For TiSi2 (Fddd), we seek the biaxial strain in the (010) plane at which the density comes to 4.289 g/cm³ within 0.020 g/cm³, using PBE calculations in the unnamed code. Calculations are available only at -3, -1.5, 0, +1.5 and +3 %, so the answer must be chosen from these settings.

A first calculation at 0 % yields 4.061 g/cm³.

It is known that stretching a crystal usually lowers its density. The present value is too low, so the search moves to −3 % and obtains 4.293 g/cm³. The result is within the tolerance, which ends the search after two runs.